Which of 9 crystals of space group P4/mbm that contain silicon has a Debye temperature of 492.76 K, within 4.00 K? To find out, I calculated the Debye temperature of the candidates one at a time with PBEsol in VASP.

Below is the mean atomic mass of every candidate, which did not need to be calculated:

| candidate | mean atomic mass (u) |
|---|---|
| Zr2TiSi2 | 57 |
| Ti2RuSi2 | 51 |
| Ti2PtSi2 | 69 |
| Ti2TaSi2 | 67 |
| Ti2IrSi2 | 69 |
| Ti2PdSi2 | 52 |
| TiNb2Si2 | 58 |
| Ti2WSi2 | 67 |
| TiTa2Si2 | 93 |

Among crystals of space group P4/mbm that contain silicon, a higher mean atomic mass has mostly gone together with a lower Debye temperature in earlier results, and this guided the search. The first candidate was Ti2RuSi2, for which the Debye temperature came out as 582.51 K. That is too high, so I took a crystal with a higher mean atomic mass next: Ti2PtSi2, with a mean atomic mass of 69 u. It gave 494.15 K. The search can stop here, as this crystal matches the target value, 492.76 K.